Calculations with PBE, performed in the unnamed plane-wave code, are used to locate the uniaxial strain along x at which Pd (fcc) has an energy above the undeformed crystal of 8.9 meV/atom, within 0.6 meV/atom. Calculations are available only at the following settings: -3.45, -3.21, -3, -2.45 and -0.25 %.

Starting at -2.45 % gives a value of 6.1 meV/atom.
It is well established that the energy rises as the crystal is deformed further. As the current result was too low, the setting -3 % was the sensible next choice, and it returned 9.3 meV/atom.
The value is acceptably close to 8.9 meV/atom, and no further runs are required.